MgZnO2 (P-6m2): density against biaxial strain in the (0001) plane

Which biaxial strain in the (0001) plane brings the density of MgZnO2 (P-6m2) to 4.43 g/cm³? We accept results within 0.01 g/cm³. Each run is done with UPET at the PET-MAD-S 1.6 level. Runs are only possible at -2, -1, 0, +1 and +2 %.

Starting point: 0 %. This gives 4.53 g/cm³.

The last result is too high. The relevant physics is that stretching a crystal usually lowers its density. +1 % lies on the side this suggests. Its result is 4.48 g/cm³.

A straight line through the last two runs reaches the target at about +2.0 %. The nearest available setting is +2 %, which gives 4.43 g/cm³.

The result falls within the tolerance. The search is done, with three runs in total.

This table gathers all runs described so far. Each row is one run, in order.

| strain (%) | density (g/cm³) |
|---|---|
| 0 | 4.53 |
| 1 | 4.48 |
| 2 | 4.43 |